### Search among crystals of four elements for a target effective electron mass

It is to be determined which of 12 crystals of four elements reaches an effective electron mass of 0.22 mₑ, with a tolerance of 0.05 mₑ. The calculations are run one candidate at a time in the unnamed plane-wave code, with r2SCAN.

The band gap of each candidate, known from earlier calculations, is listed in the table below.

| candidate | band gap (eV) |
|---|---|
| GaAg2BS4 (I-4) | 2.108 |
| Y2ScInN4 (R-3m) | 1.213 |
| Mg2GeSnO6 (C2/m) | 3.182 |
| MgCd3Se2S2 (P3m1) | 1.405 |
| LiCSN (R3m) | 4.770 |
| La2Y2Al2O9 (P3m1) | 2.481 |
| Y2ScInN4 (R3m) | 1.222 |
| MgZn2Cd3O6 (P3m1) | 0.455 |
| Mg2BiSb3O12 (Cmm2) | 1.157 |
| Sr2HfPbO6 (P4/mmm) | 1.134 |
| CaLa2SiO6 (R-3) | 4.715 |
| Cs2V2I3Br3 (P-3m1) | 1.539 |

The candidates were chosen with the help of a trend seen in earlier results for crystals of four elements: where the band gap is larger, the effective electron mass is mostly larger as well. First, Y2ScInN4 (R3m) is tried, giving 0.40 mₑ. With the result above the target, Sr2HfPbO6 is calculated next, as its band gap of 1.134 eV is smaller. This yields 0.24 mₑ. 0.24 mₑ is calculated for Sr2HfPbO6, so the target is met.